RbLaCuO3 (Imm2): vary pressure until the lattice parameter a is 3.6781 Å (tolerance 0.0060 Å). Calculated with PW91 using SIESTA. Runs are available only at 0, 2, 4, 6 and 8 GPa.

Initial setting 8 GPa, result 3.5846 Å.

4 GPa was chosen next because pressure usually shortens the lattice parameters and the value so far is too low. It gives 3.6414 Å.

A line through the last two results gives about 1.4 GPa. Nearest setting is 2 GPa, result 3.6755 Å.

The result is close enough to 3.6781 Å. Search ends.

Table of runs, in the sequence in which they were carried out:

```
pressure (GPa)	a (Å)
8	3.5846
4	3.6414
2	3.6755
```